This search covers 11 crystals of two elements. The goal is a density of 3.5 g/cm³, within 0.5 g/cm³. Candidates are calculated one at a time with PBE in Quantum ESPRESSO 7.5.

For all candidates, the mean atomic mass is known in advance. It is listed below.

```
candidate  structure  mean atomic mass (u)
LiAu4           R-3m                158.96
Ni4N           Pm-3m                 49.76
Nb5P6       P6_3/mcm                 59.12
Fe2Au3        I4/mmm                140.52
FeCo3           Pmm2                 58.16
Sc2O3           Ia-3                 27.58
GaIn            R-3m                 92.27
NaAs          P4/mmm                 48.96
FeB         I4_1/amd                 33.33
ZnAl            R-3m                 46.18
RuW3            P2/m                163.15
```

Earlier results for crystals of two elements show a trend. Those with a higher mean atomic mass mostly have a higher density. We use this to choose the next candidate.

We start with ZnAl. The result is 4.8 g/cm³.

We are above the target. Next is FeB, with a lower mean atomic mass of 33.33 u. Its result is 6.9 g/cm³.

FeB did not behave as the rule of thumb predicts. Its result moved away from the target. The mean atomic mass is only a rough guide. We go on. We are above the target. Next is Sc2O3, with a lower mean atomic mass of 27.58 u. Its result is 3.8 g/cm³.

The result is close enough to the target. This crystal is the answer.